The ionisation energy of films that contain germanium and the search for a target value

Here, 10 films that contain germanium are candidates. One of them should have an ionisation energy of 8.8 eV, within 0.2 eV. The candidates are calculated one by one with HSE06@PBE, using GPAW. The crystal structures were relaxed beforehand with PBE. This is a different method.

The band gap of each candidate is known from earlier calculations. The values are listed below.

```json
[
  {"candidate": "SiGe3(11-20)", "crystal structure": "R3m", "film": "12.0 Å, H-capped", "band gap (eV)": 1.376},
  {"candidate": "Ge4Se5S3(100)", "crystal structure": "C2", "film": "5.1 Å", "band gap (eV)": 1.444},
  {"candidate": "GeSnSe2(11-20)", "crystal structure": "R3m", "film": "8.2 Å", "band gap (eV)": 1.349},
  {"candidate": "GeSnO4(100)", "crystal structure": "Cmmm", "film": "6.5 Å", "band gap (eV)": 2.508},
  {"candidate": "GeSiC2(110)", "crystal structure": "I-42d", "film": "6.4 Å, H-capped", "band gap (eV)": 3.510},
  {"candidate": "HfGeO4(010)", "crystal structure": "Cmmm", "film": "13.4 Å", "band gap (eV)": 3.034},
  {"candidate": "Si2Ge(001)", "crystal structure": "C2/c", "film": "9.7 Å, H-capped", "band gap (eV)": 1.397},
  {"candidate": "Si7Ge(010)", "crystal structure": "Cmm2", "film": "4.7 Å, H-capped", "band gap (eV)": 1.689},
  {"candidate": "SiGe2Sn(110)", "crystal structure": "I-42d", "film": "8.3 Å, H-capped", "band gap (eV)": 1.580},
  {"candidate": "GeSn2Te2Se(11-20)", "crystal structure": "P3m1", "film": "6.5 Å", "band gap (eV)": 0.900}
]
```

Earlier results are available for films that contain germanium. They show that those with a larger band gap mostly have a higher ionisation energy, and the candidates are chosen accordingly.

The first candidate is GeSn2Te2Se(11-20). Its ionisation energy comes out as 4.9 eV.

The value is too low. The next candidate, HfGeO4(010), has a larger band gap (3.034 eV). For it, 8.7 eV is obtained.

The crystal sought has therefore been found.